I searched for the pressure at which the magnetocrystalline anisotropy per volume of Mn3Sn (P6_3/mmc) comes to -1.16 MJ/m³, with a tolerance of 0.02 MJ/m³, running PBEsol in VASP 6.6.1. Runs are only possible at 0, 2, 4 and 6 GPa, so I'll stick to those.

My first run was at 0 GPa, which gives -0.95 MJ/m³. With the first run placed at one end of the range of settings and its result too high, all remaining candidates lie on a single side. Among them, 4 GPa comes next, and it gives -1.16 MJ/m³. That is within the tolerance, so I stopped there.